# The volume per atom of crystals of space group Cmcm that contain nitrogen and a search for a chosen value

I tried to identify which of 10 crystals of space group Cmcm that contain nitrogen has a volume per atom matching 7.19 Å³ within 0.40 Å³. For this I ran PBE calculations in VASP 6.6.1, one candidate at a time. Since the mean atomic mass was already available for all candidates, I collected it in this table.

```
candidate,mean atomic mass (u)
Mg5SiN2,22
SiCN,18
AlN,20
GeN,43
AlB2N3,15
Ti2BN,30
RbGeN,57
LiGeN,31
B3N,12
BN,12
```

My choice was guided by a trend in earlier results for crystals of space group Cmcm that contain nitrogen: those with a higher mean atomic mass mostly also have a larger volume per atom.

The first candidate I calculated was Mg5SiN2, and its volume per atom came out as 17.59 Å³. The value was too high. I therefore picked BN, with a lower mean atomic mass of 12 u, and got 7.42 Å³. I took this crystal as the answer, having made two runs.